## Finding the biaxial strain in the (001) plane that gives W2Mo2Se5S3 (Pm) a target in-plane stress

Goal: an in-plane stress of −4.8 GPa for W2Mo2Se5S3 (Pm), within 0.5 GPa, by varying the biaxial strain in the (001) plane. All runs use GFN1-xTB in tblite 0.8.0. Calculations can be run at -2.4, -1.2, +1.2 and +2.4 % and at no other settings.

The search starts at +1.2 % with a result of 2.1 GPa. So far the value is too high. Given that more stretching needs more tensile stress, −1.2 % is run next and produces −2.4 GPa. Drawing a straight line through the last two runs puts the target at about −2.5 %. The run at −2.4 %, nearest to it, gives −4.9 GPa. The result lies within the tolerance of the target, and the search stops after three runs.